## Setting the lattice parameter a of GaInN2 (P3m1) by varying the pressure

Calculations with r2SCAN in VASP are used to find the pressure at which GaInN2 (P3m1) has a lattice parameter a of 3.3370 Å, to within 0.0030 Å. No settings other than 0, 2, 4, 6 and 8 GPa were considered in the runs.

The first calculation, at 0 GPa, results in 3.3656 Å. So far the value is too high. 2 GPa is tried next, since pressure usually shortens the lattice parameters. It gives 3.3510 Å. Linear estimation from the last two results gives about 3.9 GPa. At 4 GPa, the nearest setting available, 3.3369 Å is obtained. The target is thus met within the tolerance after three runs.